The question was which of 11 crystals that contain germanium had a band gap of 4.0 eV, within 0.1 eV. We calculated the band gap one candidate at a time, with PBE+D3 in Quantum ESPRESSO. We did not relax the structures here. That had been done earlier with PBEsol. We already had the mean atomic mass of all candidates. Here it is.

```
candidate         mean atomic mass (u)
Si3GeO8 (Cmmm)                   23.74
Sr6SiGeO2 (Imm2)                 65.84
Si2GeSnO8 (Pmmm)                 31.29
Si3GeC4 (Amm2)                   25.62
Si2GeN4 (Cc)                     26.40
Si2GeC (Pm)                      35.20
Ge3C (P3m1)                      57.48
MgGeO3 (C2/c)                    28.99
Sr6GeSnO2 (Imm2)                 74.91
SiGeO4 (P-42_1m)                 27.45
In2SiGeO7 (Cm)                   40.21
```

Among crystals that contain germanium, a higher mean atomic mass had mostly gone with a smaller band gap in earlier results. We used this to choose.

We started with Si3GeC4. It gave 1.4 eV. The result was below the target. We chose Si3GeO8, whose mean atomic mass was lower at 23.74 u. It gave 3.9 eV. The crystal matched the target. We stopped here.